For Ni2Pd (Immm), the question is which share of Ni replaced by Pt gives a lattice parameter a of 2.6266 Å within 0.0008 Å. It is answered with EAM calculations, run in LAMMPS 22 Jul 2025. The choice is limited to 0, 5.56, 10 and 25 %, since these are the only settings at which runs can be made.

The first run, at 25 %, gives 2.6393 Å. The search began at the edge of the available settings, where the result came out too high. This leaves one direction open, and the run with 5.56 % gives 2.6265 Å. This meets the target of 2.6266 Å within the tolerance, and no further runs are needed. An interpolation between the runs places the exact value of 2.6266 Å at about 5.71 %.